For Ge (diamond), we seek the thickness of a hydrogen-capped film with (001) faces that yields a band gap of 1.90 eV to within 0.05 eV, by means of r2SCAN calculations in the unnamed code. The search is restricted to the discrete settings 4.3, 5.8, 7.2 and 8.6 Å.

A first run is performed at 5.8 Å and gives 2.30 eV. The value so far is above the target. To establish the direction of change, a second run is made at 7.2 Å, returning 1.90 eV. The result agrees with 1.90 eV to within the tolerance, so the search ends here, after two runs in total.